Which of the crystals of three elements had the wanted volume per atom

Which of 10 crystals of three elements had a volume per atom of 9.9 Å³, within 0.7 Å³? The volume per atom was calculated for one candidate at a time with MACE-MPA-0 in MACE 0.3.16.

Each candidate's mean atomic mass was already available and is listed below.

```
candidate  structure  mean atomic mass (u)
LaInAu         P-62m                150.23
LaBN2            P-1                 44.43
YRu2Si2       I4/mmm                 69.44
Y3SbP2          Immm                 75.07
Al5Ga3N8         P-4                 28.51
VBO3            R-3c                 21.95
AlIn2Bi3        P3m1                147.26
WMo3N4          C2/m                 65.96
NdCuSn        P6_3mc                108.83
Ge4SnTe5      I4/mmm                104.72
```

For crystals of three elements, earlier results suggested that a higher mean atomic mass usually meant a larger volume per atom, so the search followed that lead. The first candidate was Al5Ga3N8, with a volume per atom of 11.0 Å³. Since the value was above the target, VBO3 was tried next, with a lower mean atomic mass of 21.95 u. The result was 9.4 Å³. With that result, the search had found its crystal after two runs.